### Which of the crystals of space group I4_1/amd has the wanted volume per atom

This entry searches 11 crystals of space group I4_1/amd for one with a volume per atom of 20.56 Å³, allowing 0.40 Å³. I calculate candidates in turn with r2SCAN, using VASP.

Here is the mean atomic mass of each candidate, known beforehand.

| candidate | mean atomic mass (u) |
|---|---|
| Pb | 207.2 |
| CaCu2O2 | 39.8 |
| BaWO4 | 64.2 |
| InCuSe2 | 84.1 |
| MoB | 53.4 |
| BaCu2O2 | 59.3 |
| CeVO4 | 42.5 |
| HfSiS4 | 55.8 |
| SrCu2O2 | 49.3 |
| Si2C | 22.7 |
| Mn3GaCo4 | 58.8 |

The choice is guided by earlier results for crystals of space group I4_1/amd. In these, crystals with a higher mean atomic mass mostly also have a larger volume per atom. First candidate: BaWO4, with a volume per atom of 19.33 Å³. Since the value is too low, a higher mean atomic mass is needed. InCuSe2 has 84.1 u and gives 20.50 Å³. That matches the target of 20.56 Å³, and the search stops after two runs.